Goal: among 9 point defects in crystals that contain niobium, find one with a defect formation energy of 4.4 eV, within 0.2 eV. Defect formation energy is calculated one candidate at a time with PBEsol in VASP 6.6.1. Earlier calculations supply maximum shift of a host atom for all candidates, listed below.

| candidate | crystal structure | defect | max. shift of a host atom (Å) |
|---|---|---|---|
| Nb3Al | Pm-3n | Al vacancy, cell of 31 atoms | 0.017 |
| Zr3NbC4 | R-3m | Nb-on-Zr antisite (site 2 of 2), cell of 32 atoms | 0.051 |
| YNbO4 | P2/c | Nb vacancy, cell of 23 atoms | 0.641 |
| Ti3NbSi4 | Pmmm | Ti-on-Nb antisite, +1% biaxial strain in the (001) plane, cell of 32 atoms | 0.050 |
| HfTiNbN3 | I4mm | Nb-on-Ti antisite, cell of 30 atoms | 0.077 |
| Y2TaNbO8 | P2 | Ta-on-Y antisite (site 2 of 2), cell of 24 atoms | 0.212 |
| TaNbO5 | Pm | O vacancy (site 4 of 5), cell of 27 atoms | 0.200 |
| NbC | zinc blende | H interstitial, cell of 33 atoms | 0.073 |
| Ba3HfNb2O9 | P4/mmm | Ba vacancy (site 2 of 2), cell of 29 atoms | 0.079 |

For point defects in crystals that contain niobium, a larger maximum shift of a host atom has mostly gone with a higher defect formation energy in earlier results. That trend steers the selection. Starting point the O vacancy in TaNbO5, result 5.8 eV. This is too high, so a crystal with a smaller maximum shift of a host atom comes next: the Nb-on-Ti antisite in HfTiNbN3, whose maximum shift of a host atom is 0.077 Å. It gives 1.3 eV. The result is below target, so the Ba vacancy in Ba3HfNb2O9, with a larger maximum shift of a host atom of 0.079 Å, is next. It gives 3.3 eV. After three runs, the search stops here. The trend in the results and the search rule place the wanted maximum shift of a host atom between 0.079 Å and 0.200 Å, and no untried crystal has a value there. The nearest was the Ba vacancy in Ba3HfNb2O9's, at 3.3 eV.